The minimum direct gap of SnBr2 (Pnma) was calculated with FLEUR at the LDA level for several values of the biaxial strain in the (001) plane, until a value of 2.250 eV was reached within 0.006 eV. The crystal structures had been relaxed beforehand with rev-vdW-DF2. No runs are possible at settings other than -3.6, -2.4, -1.2 and 0 %.

The first calculation, performed at 0 %, yielded 2.317 eV. The first run sat at the edge of the available settings and exceeded the target. The search therefore moved inward to -2.4 %, where the result was 2.250 eV. Agreement within the tolerance was thereby reached after two runs, and the search was ended.